It was to be found at which share of Al replaced by Ga the lattice parameter c of LiAlO2 (P3m1) comes to 5.11 Å, within 0.01 Å. For this, calculations were run with PBE+D4 in CP2K. The answer has to be looked for among 0, 33.3, 66.7 and 100 %, since runs are possible at these settings only.

At 33.3 %, the first run gave 5.03 Å.

Too low a value was obtained, and one run does not show which way to go. A second run at 66.7 % gave 5.08 Å.

From a straight line through the last two runs, the target is expected at about 87 %. The closest available setting is 100 %, and it gave 5.11 Å.

The target of 5.11 Å is met within the tolerance, so no further runs were needed.